Density of Ni2SiGe (Heusler) as a function of pressure

Using PBEsol in VASP 6.6.1, runs at several settings of the pressure are made until the density of Ni2SiGe (Heusler) lies within 0.020 g/cm³ of 7.986 g/cm³. The available settings are limited to 0, 4, 8 and 12 GPa.

The first run, at 0 GPa, gives 7.663 g/cm³. The value so far is too low. Since pressure raises the density, the next setting is 8 GPa, which gives 7.998 g/cm³.

This meets the target of 7.986 g/cm³ within the tolerance, and no further runs are needed. Interpolation between the runs places exactly 7.986 g/cm³ at about 7.71 GPa.